For HgBr2 (P4_2/nmc), the biaxial strain in the (001) plane is varied until the density equals 6.013 g/cm³ within 0.004 g/cm³. All runs use rev-vdW-DF2 in VASP. No settings other than -3, -2, -1 and 0 % are available for runs.

The search begins at 0 %, which gives 6.001 g/cm³. The value so far is too low. Since stretching a crystal usually lowers its density, -2 % was run next. It gave 6.054 g/cm³. Since the target falls between the results at -2 % and 0 %, a setting between them, -1 %, is tried. It gives 6.023 g/cm³. The search ends without a match. Between -1 % and 0 %, which are adjacent settings, the target of 6.013 g/cm³ is crossed, but neither result is within the tolerance. Closest: -1 %, giving 6.023 g/cm³. By linear interpolation, the target would be reached at about -0.5 %.

The table below lists the runs described above, in the sequence in which they were performed.

| strain (%) | density (g/cm³) |
|---|---|
| 0 | 6.001 |
| -2 | 6.054 |
| -1 | 6.023 |